For Hg2TeSe (R3m), find the strain along [0001] under uniaxial stress that gives a uniaxial stress of -0.398 GPa, within 0.090 GPa. Method PBE+D3, program SIESTA. Settings other than -2, -1, +1 and +2 % cannot be run.

At +2 % the result is 0.909 GPa. Because more stretching needs more tensile stress and the current value is too high, +1 % is tried next. It gives 0.507 GPa. The last two points, joined by a straight line, give about -1.3 %. Closest available is -1 %, giving -0.424 GPa. That meets the target of -0.398 GPa within tolerance after three runs. Search complete.